The strain along [11-20] under uniaxial stress at which GeTe (R3m) reaches the wanted volume per atom

We looked for the strain along [11-20] under uniaxial stress that brings the volume per atom of GeTe (R3m) to 27.92 Å³, with a tolerance of 0.01 Å³, using PET-MAD-S 1.6 in UPET. Only the settings 0, +0.5, +1 and +1.5 % were possible for the runs.

We started at 0 % and got 27.83 Å³.

So far the value is too low. We know that stretching a crystal usually gives it more volume, so the next step was +1 %, which gave 27.92 Å³.

This is close enough to 27.92 Å³, and we are done after two runs.